### Maximum zone-centre phonon frequency without LO shift across crystals of four elements

Target: a maximum zone-centre phonon frequency without LO shift of 446.40 cm⁻¹, within 20.00 cm⁻¹. The candidates are 15 crystals of four elements. We run PET-MAD-S 1.6 calculations in UPET, one crystal after another.

We already have bulk moduli for all candidates from earlier calculations. They are listed below.

| candidate | bulk modulus (GPa) |
|---|---|
| Ta2NbWO8 (Imm2) | 249 |
| Ta3V3GaGe (R3) | 164 |
| ZrAg2WO6 (R-3) | 168 |
| Y6ScInN8 (C2/m) | 156 |
| Ta2NbCN2 (Amm2) | 271 |
| Ba2Sn2N3F3 (Cm) | 76 |
| AlGa2Sb2As (C222_1) | 55 |
| AlGa3TlP5 (R3m) | 74 |
| AlIn2Sb2P (P3m1) | 52 |
| Rb2Na2PBr (P4mm) | 17 |
| Ag2SnTe2Se (Cmc2_1) | 42 |
| HfTaNbN3 (I4mm) | 249 |
| MgZn6HgS8 (P3m1) | 69 |
| TaNb2VN4 (Pmm2) | 299 |
| TaNb3As2N2 (Cm) | 209 |

In earlier results for crystals of four elements, candidates whose bulk modulus is higher mostly have a maximum zone-centre phonon frequency without LO shift that is higher. We rely on this when choosing.

First up is Ta2NbWO8, with a maximum zone-centre phonon frequency without LO shift of 754.29 cm⁻¹.

Above target. The next choice is AlGa3TlP5, with a lower bulk modulus of 74 GPa. Its result is 445.13 cm⁻¹.

This is the crystal the search was after. It took two runs to find it.